**The density of Al2Cu (antifluorite) as a function of pressure**

The question for Al2Cu (antifluorite) is which pressure puts its density at 4.332 g/cm³, allowing 0.030 g/cm³ either way. We find out with PBE calculations in SIESTA. The settings available for the runs were 0, 5, 10 and 20 GPa, and no others.

Starting with 0 GPa, we get 3.978 g/cm³. The value so far is too low. Since pressure raises the density, the next setting should lie on the side that corrects this, so we try 10 GPa, which gives 4.343 g/cm³. Since the result now agrees with the target within the tolerance, no further runs are needed.